For TaCo3 (Cu3Au type), the volume per atom depends on the strain along [111] under uniaxial stress. We look for the setting that gives 11.538 Å³, within 0.020 Å³, using PET-OMAD-S in UPET 0.3.1. The available settings are limited to -3, -1.5, 0, +1.5 and +3 %. Other settings cannot be computed.

The search begins at -3 %, and this run gives 11.340 Å³.

Here the result is too low. Since stretching a crystal usually gives it more volume, we can tell where to look rather than guess. The next run uses 0 %, and it yields 11.550 Å³. That is close enough to 11.538 Å³, and we can stop here.